## Matching a wanted formation energy with one of the crystals that contain bismuth

We look for a formation energy of -1.5774 eV/atom, within 0.0800 eV/atom, among 12 crystals that contain bismuth, calculating one candidate at a time with PBEsol in VASP.

Each candidate's mean atomic mass is already available:

```
candidate    structure  mean atomic mass (u)
ScBiSeO2          I4mm                 72.98
LaScTiBiO6          Pm                 53.67
Zn3Bi2           Pn-3m                122.82
Bi4NClO4          C2/m                 94.94
RbZnBi          P4/nmm                119.94
GaBiO3             R3c                 65.34
ZnCd5BiAsP2       Amm2                 97.33
AlInBi2          F-43m                139.94
InBiS3          P2_1/m                 84.00
ScIn3Bi2N6          C2                 74.28
Zn3Pt3Bi2         Pmm2                149.92
Bi3Sb5             R3m                154.47
```

We can use a trend from earlier results: in crystals that contain bismuth, a higher mean atomic mass usually comes with a higher formation energy.

We start with Bi3Sb5. Its formation energy comes out as 0.0014 eV/atom. The result is above the target, so we move to a lower mean atomic mass. The crystal ZnCd5BiAsP2, at 97.33 u, gives 0.0768 eV/atom. This is a step in the wrong direction: ZnCd5BiAsP2 breaks the rule of thumb. More than mean atomic mass matters here, and we keep looking. To come down, we choose GaBiO3, whose mean atomic mass is lower, at 65.34 u. Its result is -1.6120 eV/atom. So this is the crystal we wanted, found after three runs.